This search looks for a band gap of 1.100 eV, within 0.100 eV, among 16 crystals of space group P31m. Each candidate is calculated in turn, using HSE06@PBE in GPAW 26.7.0. The structures used here come from an earlier relaxation with PBE.

For all candidates, the mean atomic mass is known in advance:

| candidate | mean atomic mass (u) |
|---|---|
| Al2GaB3P3N3 | 24 |
| Al2In3BN6 | 41 |
| Al5BN6 | 19 |
| Ga6PN5 | 43 |
| Si5PbC6 | 35 |
| Zn3Hg3TeSe3S2 | 102 |
| Al5InSb6 | 82 |
| Mg3Cd3TeS5 | 58 |
| Al5InN6 | 28 |
| Al3GaIn2P6 | 47 |
| AlIn3B2N6 | 40 |
| Si5GeC6 | 24 |
| B6Sb5N | 57 |
| Al5InP6 | 36 |
| SiGe2Pb3C6 | 72 |
| Al5InAs6 | 58 |

The search relies on a rule for crystals of space group P31m. From earlier results, those with a higher mean atomic mass mostly show a smaller band gap.

The first candidate is Si5PbC6. Its band gap comes out as 2.974 eV.

This is too high. So a crystal with a higher mean atomic mass is next: SiGe2Pb3C6, with 72 u. It gives 1.059 eV.

This crystal is the match. The search took two runs.